For CoF2 (rutile), we vary the biaxial strain in the (001) plane until the volume per atom matches 10.72 Å³ to within 0.01 Å³, calculated with LDA in SIESTA. Only the settings -1.6, -0.8, 0 and +0.8 % are admissible for the calculations.

A first calculation at 0 % returns 10.75 Å³.

The value obtained so far is too high. It is known that stretching a crystal usually gives it more volume, so the search moves to -0.8 % and obtains 10.72 Å³.

The search is complete after two runs, since this value matches the target within the tolerance.